Finding the strain along [111] under uniaxial stress that gives LaAlO3 (cubic perovskite) the wanted band gap

The question here is which strain along [111] under uniaxial stress gives LaAlO3 (cubic perovskite) a band gap of 3.20 eV, within 0.01 eV, and we settled it with PBEsol calculations in VASP. Calculations are available only at -4.5, -3, -1.5 and 0 %, so the answer is limited to these settings.

We started at −1.5 %, which gives 3.40 eV. The value is above the target, but a single run gives no direction, so we tried −3 % next and obtained 3.31 eV. From a straight line through the two latest points, the target should lie at about −4.8 %. The closest setting, −4.5 %, gives 3.20 eV. That is close enough to the target, 3.20 eV, and the search stops here after three runs.

All of these runs are collected in the following table in the order in which they were carried out.

```
strain (%),band gap (eV)
-1.5,3.40
-3,3.31
-4.5,3.20
```